To find which of 15 crystals that contain germanium reaches a formation energy of -1.8199 eV/atom within 0.0800 eV/atom, we ran revPBE calculations in SIESTA, one candidate at a time.

Values of volume per atom for all candidates were available from earlier calculations:

| candidate | structure | volume per atom (Å³) |
|---|---|---|
| Ge3N4 | P6_3/m | 13.2 |
| ZrGeN2 | R-3m | 13.4 |
| Ge3Pb3C2 | R3m | 23.2 |
| TiNbGe4 | F222 | 16.9 |
| Pd4Si3Ge | Pm | 15.8 |
| TiNiSiGe | Pmn2_1 | 14.3 |
| ZrTi3Si2Ge2 | Pm | 16.7 |
| TiVGe4 | F222 | 16.1 |
| ZrTaGe2 | R-3m | 19.7 |
| SiGe3 | P-4m2 | 24.0 |
| Li2WGeO6 | P4/m | 10.7 |
| Ni2PtRuSi2Ge2 | P1 | 14.6 |
| TiTaGe4 | F222 | 16.9 |
| SiGeO4 | Cmmm | 9.1 |
| NiPt3Si2Ge2 | Pm | 15.7 |

Earlier results for crystals that contain germanium showed that those with a larger volume per atom mostly have a higher formation energy. This guided the choice of candidates.

The search began with Ge3N4. Its formation energy was 0.0891 eV/atom.

This was too high, so a crystal with a smaller volume per atom came next: SiGeO4, whose volume per atom is 9.1 Å³. It gave -1.8079 eV/atom.

So this was the crystal in question, found after two runs.